Share of Al replaced by Ga as a means of setting the lattice parameter c of Al2AsP (Pmn2_1)

At what share of Al replaced by Ga does the lattice parameter c of Al2AsP (Pmn2_1) reach 5.5582 Å, within 0.0010 Å? We answer this with PET-OMAD-S calculations in UPET. Runs are limited to 0, 25, 50, 75 and 100 %, and no intermediate settings are available.

We begin at 75 %, which gives 5.5523 Å. As the result is too low and the direction of change is not yet known, a second calculation follows at 25 %. It yields 5.5649 Å. The last two results define a straight line that meets the target at about 52 %. At 50 %, the nearest setting available, the value is 5.5584 Å. The target value is thus reached within the tolerance, and the search ends at this point.